For Co2Ni2RuSi10 (I4mm), we search for the pressure that yields a density of 5.27 g/cm³, allowing a deviation of 0.02 g/cm³. Each trial is a calculation with PBEsol in VASP. For this question we are restricted to runs at 0, 4, 8 and 12 GPa.

At 0 GPa, the initial run gives a value of 5.22 g/cm³.

The result up to this point is too low. It is known that pressure raises the density, so the setting has to be shifted accordingly, and with 8 GPa the calculation gives 5.43 g/cm³.

The target lies between the results at 0 GPa and 8 GPa, so the next run is at 4 GPa, between the two. It gives 5.33 g/cm³.

In the end, no setting qualifies. The target of 5.27 g/cm³ falls between the results for the adjacent settings 0 GPa and 4 GPa, and both lie outside the tolerance. The closest result belongs to 0 GPa, namely 5.22 g/cm³, and linear interpolation between the two indicates that the target would be met at about 1.8 GPa.

The runs described above are gathered in the table that follows, arranged in the order in which they were performed.

| pressure (GPa) | density (g/cm³) |
|---|---|
| 0 | 5.22 |
| 8 | 5.43 |
| 4 | 5.33 |